Using LDA in SIESTA, we calculate the ionisation energy of one candidate after another from 10 films that contain cadmium until one comes within 0.070 eV of 5.847 eV. The calculations use structures that had previously been relaxed with PBE.

Earlier calculations give the band gap for every candidate, as set out in the following table.

```
candidate	crystal structure	film	band gap (eV)
HfCdO3(001)	C2/m	7.1 Å	2.7
Zn3Cd2SeS4(11-20)	R3m	8.0 Å	2.1
ZnCd4Te5(100)	Imm2	9.2 Å	1.5
MgCdTe2(11-20)	P3m1	7.0 Å	2.2
Cd2SeS(11-20)	P3m1	4.3 Å	2.4
CdHgS2(11-20)	P3m1	6.3 Å	1.8
MgCd3HgTe5(100)	Imm2	7.0 Å	1.4
CdSiO3(100)	C2/m	6.7 Å	2.2
CdAs(001)	Pbca	8.2 Å	0.7
ZnCdSb4(110)	F222	4.6 Å	0.2
```

For films that contain cadmium, previous results indicate that the ionisation energy is mostly higher where the band gap is larger. The search makes use of this when choosing the next crystal. First, CdAs(001) is calculated, giving 4.738 eV. That is too low, so the next candidate is a crystal with a larger band gap: ZnCd4Te5(100), whose band gap is 1.5 eV. It gives 5.435 eV. From the last two results, a straight line suggests a band gap of about 2.0 eV. The remaining candidate closest to this is Zn3Cd2SeS4(11-20) (2.1 eV), giving 6.331 eV. The last two results, taken on a straight line, point to a band gap of about 1.8 eV. We therefore take CdHgS2(11-20), whose band gap of 1.8 eV is nearest, and obtain 6.168 eV. The search ends here without a match. Judging by the results so far and the rule that guided the search, the crystal sought should have a band gap between 1.5 eV and 1.8 eV, yet none of the candidates still untried falls in that range. The closest result was that of CdHgS2(11-20), at 6.168 eV.